Take AlBN2 (P3m1). Which biaxial strain in the (10-10) plane gives it a volume per atom of 8.34 Å³, to within 0.03 Å³? We'll find out by running PBEsol in VASP 6.6.1. We can't pick any setting we like. We can run at -2.4, -1.2, 0, +1.2 and +2.4 %, and only there.

Let's begin at 0 %. We get 8.21 Å³. The last value was too low. We know stretching a crystal usually gives it more volume. That tells us the side to search. +1.2 % is next, and it gives 8.35 Å³. That is close enough to 8.34 Å³. The search is done after two runs.